The target is a band gap of 0.29 eV for GaInSeS (P-6m2), within 0.03 eV. The setting to vary is biaxial strain in the (0001) plane. Each run uses PBE+D3(BJ) in VASP 6.6.1. The settings at which a calculation may be performed are restricted to -1.5, -0.75, 0, +0.75 and +1.5 %.

A first calculation at 0 % gives 0.59 eV. This is too high. One run does not show which way to go. So the second run is at +1.5 %. It gives 0.31 eV. The target is 0.29 eV, and this is within the tolerance. We stop here.